### How the pressure sets the band gap of YTaO4 (P-4m2)

Using FLEUR with PBE, we search for the pressure at which the band gap of YTaO4 (P-4m2) equals 2.417 eV to within 0.007 eV. All structures had first been relaxed with PBEsol, and the calculations were then done on those structures. We are restricted here to a fixed set of settings, namely 0, 3, 6 and 12 GPa.

A first run at 0 GPa gives a value of 2.434 eV. Too high at the first, end-of-range setting. That leaves settings on one side only. The next, 6 GPa, gives 2.388 eV.

A straight line through the last two runs reaches the target at about 2.2 GPa. The nearest setting available is 3 GPa, which gives 2.413 eV. This value is close enough to the target, so the search is finished.